Problem: at which pressure does the mean nearest-neighbour distance of ZrHfPb2O6 (P4/mmm) reach 2.216 Å, within 0.002 Å? Calculations with PBEsol in VASP answer this. Only the following settings are available: 0, 3, 6 and 9 GPa.

Run one is made at 0 GPa and gives 2.228 Å. Here the value is too high. It is known that pressure usually brings the atoms closer together, so 3 GPa is chosen next. The run gives 2.216 Å. The search therefore ends here, after two runs, with a result close enough to 2.216 Å.